## Finding the pressure that gives NiSnPF (P4/mmm) the wanted lattice parameter a

We want the pressure that brings the lattice parameter a of NiSnPF (P4/mmm) to 3.6405 Å, allowing 0.0100 Å either way. Calculations with PET-OMat-S in UPET settle this. The settings we can compute are limited to 0, 4, 8 and 12 GPa.

At 0 GPa, the first run gives 3.8489 Å. With the value too high at this point, the physics helps: pressure usually shortens the lattice parameters. Following that, the next setting is 4 GPa, which gave 3.7605 Å. From a straight line through the two latest points, the target should lie near 9.4 GPa. At 8 GPa, the nearest available setting, we get 3.6932 Å. Drawing a straight line through the last two results puts the target at about 11.1 GPa. We run at 12 GPa, the closest setting available, and get 3.6410 Å. That is inside the tolerance for a target of 3.6405 Å, so we stop after four runs.

To keep things easy to follow, all runs are collected below in the order they were done.

| pressure (GPa) | a (Å) |
|---|---|
| 0 | 3.8489 |
| 4 | 3.7605 |
| 8 | 3.6932 |
| 12 | 3.6410 |